The pressure at which Ti2Fe4SnC (P4/mmm) attains a lattice parameter c of 5.7526 Å, within 0.0040 Å, is sought through calculations with PBEsol in VASP 6.6.1. The computed data cover only the settings 0, 4, 8 and 12 GPa.

The first run, at 12 GPa, gives 5.6972 Å. With the current value too low, the search moves to 8 GPa, because pressure usually shortens the lattice parameters. This setting gives 5.7242 Å. A straight line through the last two runs reaches the target at about 3.8 GPa, and the nearest available setting, 4 GPa, gives 5.7532 Å. The result matches the target of 5.7526 Å within the tolerance, so the search ends after three runs.